Dependence of the static permittivity of MgSiN2 (I-42d) on biaxial strain in the (001) plane

The target is a static permittivity of 9.7 for MgSiN2 (I-42d), to within 0.1. The setting varied is biaxial strain in the (001) plane, and each run uses PBEsol in VASP. Calculations are available only at the following settings: -2.4, -1.2, 0, +1.2 and +2.4 %.

Starting at 0 % yields 9.0. Since one run cannot show the direction, a second is made at -1.2 % after this low value. It returns 8.7. A straight line through the last two runs reaches the target at about +2.8 %. The nearest available setting is +2.4 %, which gives 9.7. The search is complete after three runs, since the result lies within the tolerance.